This search examines 14 crystals that contain chlorine for a volume per atom of 38.0 Å³, with a tolerance of 0.6 Å³. Each candidate is calculated individually with PBEsol, using GPAW 26.7.0.

As a basis for the selection, the table lists the previously known mean atomic mass of each candidate.

```
candidate     structure  mean atomic mass (u)
Rb2CaSnBrCl5       Amm2                  58.7
AgBiSCl2           Cmcm                  84.0
ZrVCl6            Fm-3m                  44.4
Cs2HfI3Cl3          R3m                 103.5
CsRbInAuCl6       F-43m                  74.3
Ba2IClF2           P4mm                  79.2
RbHf2PCl6        P4/mmm                  68.6
Li5PS4Cl2          Amm2                  22.1
CsRbYTlCl6        F-43m                  72.4
CaMgCl4          P4/mmm                  34.4
Sr4Cl5F3          P-43m                  48.7
CsSnBr2Cl        P4/mmm                  89.4
Rb2TeBr3Cl3         R3m                  71.6
Cs2LiGaCl6        Fm-3m                  55.5
```

In earlier results for crystals that contain chlorine, the crystals with a higher mean atomic mass mostly also have a larger volume per atom. The search makes use of this.

For RbHf2PCl6, the first candidate, the volume per atom comes out as 24.1 Å³.

As the result falls short of the target, the next candidate should have a higher mean atomic mass. CsSnBr2Cl, at 89.4 u, is chosen and yields 36.9 Å³.

This is too low, so a crystal with a higher mean atomic mass is taken next. The choice is Cs2HfI3Cl3, with a mean atomic mass of 103.5 u, and it gives 38.3 Å³.

The search among the crystals is therefore complete, with this crystal meeting the target of 38.0 Å³.